The question here is at which share of In replaced by Ga the formation energy of ScIn3O6 (R3) reaches -2.1389 eV/atom, within 0.0090 eV/atom. We answer it with PBE calculations in Quantum ESPRESSO 7.5. We can run the calculation at 0, 33.3, 66.7 and 100 %, and at no other setting.

Our starting point is 33.3 %, which gives -2.0720 eV/atom. Too high so far. We need a second point to see the trend, and a run at 100 % gives -2.2018 eV/atom. From the last two runs, a linear estimate gives about 68 %. At 66.7 %, the nearest available setting, the result is -2.1352 eV/atom. This meets the target of -2.1389 eV/atom within the tolerance, so no further runs are needed.